# Finding the biaxial strain in the (0001) plane that gives SrBiAsO6 (P312) a chosen density

The question: at which biaxial strain in the (0001) plane does the density of SrBiAsO6 (P312) reach 6.10 g/cm³, within 0.02 g/cm³? Calculations with HSE06 in the unnamed plane-wave code answer it. Runs are available only at -2.4, -1.2, 0, +1.2 and +2.4 %.

The first run, at -2.4 %, gives 6.27 g/cm³. So far the value is too high. We know that stretching a crystal usually lowers its density. The search therefore moves to 0 %. The result is 6.10 g/cm³. This meets the target within the tolerance. The search took two runs.